We want the lattice parameter a of CoBiSO2 (Pmm2) to come to 3.4037 Å, within 0.0100 Å, by changing the pressure. Calculations with optB88-vdW in SIESTA show when it does. Only the settings 0, 1.5, 3 and 4.5 GPa are available for runs.

Start with 0 GPa: the result is 3.6095 Å. The current value is too high. Since pressure usually shortens the lattice parameters, we choose 1.5 GPa, and the result is 3.5194 Å. A straight line through the last two runs reaches the target at about 3.4 GPa. The nearest available setting is 3 GPa, which gives 3.4012 Å. This meets the target within the tolerance, and the search ends.